# Finding the pressure that gives Al3AgSn (Cm) a set volume per atom

Task: find the pressure at which the volume per atom of Al3AgSn (Cm) reaches 17.61 Å³ within 0.09 Å³, using PBEsol calculations in SIESTA. Runs are possible only at 0, 2.5, 5 and 10 GPa.

The first run, at 2.5 GPa, gives 18.08 Å³. Pressure lowers the volume per atom. With the value too high, the search moves to 5 GPa, which gives 17.59 Å³. The target of 17.61 Å³ is met within the tolerance, and the search stops here. Exactly 17.61 Å³ would need about 4.90 GPa, by interpolation between runs.